Here we search 10 crystals with the half-Heusler structure for one whose band gap comes to 0.89 eV within 0.05 eV. Calculations with PBEsol in FLEUR are run for one candidate at a time. Before these calculations, the structures had been relaxed with another method, PBE.

We do not need to calculate the mean atomic mass, because it is already known for all candidates, and the table lists it.

```
candidate  mean atomic mass (u)
HfNiSi                    88.42
LiCeBi                   118.68
TiPtGe                   105.19
IrMoSi                   105.42
TiPtSn                   120.55
LaPtBi                   180.99
CeSO                      62.73
ZrPtGe                   119.64
PbClF                     87.22
YPdBi                    134.77
```

A useful guide here comes from earlier results for crystals with the half-Heusler structure. In these, a higher mean atomic mass is mostly found together with a smaller band gap, and we chose candidates accordingly.

First we calculate YPdBi, which gives 0.00 eV. We need to bring the value up, so the next crystal should have a lower mean atomic mass. We pick IrMoSi (105.42 u) and get 0.00 eV. That is too low. The next candidate should have a lower mean atomic mass, so we choose PbClF, with 87.22 u, and obtain 3.69 eV. Drawing a straight line through the last two results, we expect the target near a mean atomic mass of 101.03 u. The closest remaining candidate is TiPtGe (105.19 u), which yields 0.86 eV. With this result the crystal meets the requirement, and the search stops.